At which biaxial strain in the (10-10) plane does the density of TiNb3CN3 (R3m) come to 7.635 g/cm³? The tolerance is 0.030 g/cm³. To answer this, I ran r2SCAN calculations in VASP. We were limited to runs at -4.5, -3, -1.5 and 0 %.

The first calculation is at 0 %. The result is 7.437 g/cm³. So far the result is too low. Since stretching a crystal usually lowers its density, the next setting should be -3 %. The run with -3 % gives 7.719 g/cm³. A linear estimate from the last two runs puts the target near -2.1 %. The closest setting I can use is -1.5 %. The result there is 7.578 g/cm³. No setting meets the target of 7.635 g/cm³. It falls between the results for -3 % and -1.5 %, which are neighbours. Both results miss the tolerance. The best choice is -1.5 %, which gives 7.578 g/cm³. Linear interpolation puts the target at about -2.1 %.